The question now is which of 9 crystals of four elements has a minimum direct gap of 4.6 eV, to within 0.2 eV. I calculate the minimum direct gap with PBEsol0 in VASP, one candidate at a time. For the structures I relied on a prior relaxation with PBEsol, a separate method from the one behind these numbers.

The table below lists the mean atomic mass of each candidate, which is already known.

```
candidate           mean atomic mass (u)
In5SbAs2P2 (I-4m2)                 90.77
La3Ti2N3O4 (I-4m2)                 51.54
CaCdAsI (P-6m2)                    88.58
BaCaI2F2 (R3m)                     78.20
AlGaSbP (P3m1)                     62.36
LiGaW2O8 (P2/c)                    47.69
Mg2TiSiO6 (R3)                     22.06
ScAlGa2O6 (R3)                     30.74
LaCuSeO (P4/nmm)                   74.36
```

For crystals of four elements, I know from earlier results that the minimum direct gap mostly falls as the mean atomic mass rises. Where I need a smaller minimum direct gap, I pick a candidate whose mean atomic mass is higher. I start with ScAlGa2O6, whose minimum direct gap comes out at 6.7 eV. Too high, then. I move to LiGaW2O8, whose mean atomic mass is higher at 47.69 u, and get 5.4 eV. From a linear estimate based on the last two results, the target should lie near a mean atomic mass of 58.12 u. The closest remaining candidate is AlGaSbP (62.36 u). It gives 0.4 eV. A linear estimate from the last two runs gives a mean atomic mass of about 50.04 u. The closest candidate still available is La3Ti2N3O4, at 51.54 u, and it comes out at 2.9 eV. Let me sum up where the search stands after four runs. Judging by the results and the rule I followed, the mean atomic mass I need lies between 47.69 u and 51.54 u. No candidate left untried has a mean atomic mass in that window. The best I found was 5.4 eV, for LiGaW2O8.